**Finding the biaxial strain in the (0001) plane at which WSe2 (P6_3/mmc) has the desired density**

The aim is to find the biaxial strain in the (0001) plane at which the density of WSe2 (P6_3/mmc) comes to 9.706 g/cm³, within 0.030 g/cm³. Calculations with PBE+D3(BJ) in VASP 6.6.1 are used for this. Runs can be carried out at the following settings only: -1.2, 0, +1.2 and +2.4 %.

The first run, at +1.2 %, gives 9.340 g/cm³.
As stretching a crystal usually lowers its density, and the present result is too low, the setting -1.2 % lies on the appropriate side. Its run gives 9.708 g/cm³.
The result lies within the tolerance of the target value, so the search is complete after two runs.